Finding a target minimum direct gap among crystals of three elements

This part of the data set asks which of 11 crystals of three elements has a minimum direct gap of 3.639 eV, within 0.100 eV. The minimum direct gap is calculated for one candidate at a time with GLLB-SC in GPAW. Before these calculations, all structures were relaxed with a different method, r2SCAN.

Each candidate's mean atomic mass was available from the start and is listed below.

| candidate | mean atomic mass (u) |
|---|---|
| Na3SbS4 (I-43m) | 39.9 |
| AlIn2As3 (P3m1) | 80.2 |
| CdPbSe2 (P-4m2) | 119.4 |
| BeHg2S3 (Imm2) | 84.4 |
| MgCd2S3 (Imm2) | 57.6 |
| MgSiN2 (Pna2_1) | 20.1 |
| Na2Zn2O3 (P4_32_12) | 32.1 |
| RbAgO (I4/mmm) | 69.8 |
| In2CdTe4 (I-4) | 121.8 |
| K4Br2O (I4/mmm) | 47.5 |
| ZnHgS2 (Cm) | 82.5 |

Within crystals of three elements, previous results show an opposite trend between the two properties: as the mean atomic mass increases, the minimum direct gap mostly decreases. The next candidate is chosen with this in mind.

First, ZnHgS2 is calculated. Its minimum direct gap is 1.351 eV.

That is below the target. The next candidate therefore has a lower mean atomic mass: Na3SbS4, at 39.9 u, which gives 3.728 eV.

This crystal fits the search, and no further candidates are needed.